Searching crystals of space group I4mm that contain oxygen for a wanted formation energy

Using HSE06 in the unnamed code, we calculate the formation energy of 10 crystals of space group I4mm that contain oxygen one by one until we find a formation energy of -1.0312 eV/atom within 0.0400 eV/atom.

The mean nearest-neighbour distance of every candidate is already known from previous calculations. The values are collected here:

| candidate | mean nearest-neighbour distance (Å) |
|---|---|
| Y4Cu4SeS3O4 | 2.318 |
| GePb3O4 | 2.147 |
| BaSr2CaSb2O | 2.821 |
| SnPb3O4 | 2.239 |
| Y4Cu4Se3SO4 | 2.336 |
| LaBiTeO2 | 2.561 |
| BaCa3Sb2O | 2.775 |
| BaPb3O4 | 2.325 |
| SrPb3O4 | 2.309 |
| BaSr3Sb2O | 2.914 |

Earlier results for crystals of space group I4mm that contain oxygen show that those with a larger mean nearest-neighbour distance mostly have a lower formation energy. We use this to decide which candidate to try next.

Starting with SnPb3O4, we find a formation energy of -1.1051 eV/atom.

With the value too low, the next choice is GePb3O4, which has a smaller mean nearest-neighbour distance of 2.147 Å and gives -1.0390 eV/atom.

This crystal matches the target of -1.0312 eV/atom, and the search ends after two runs.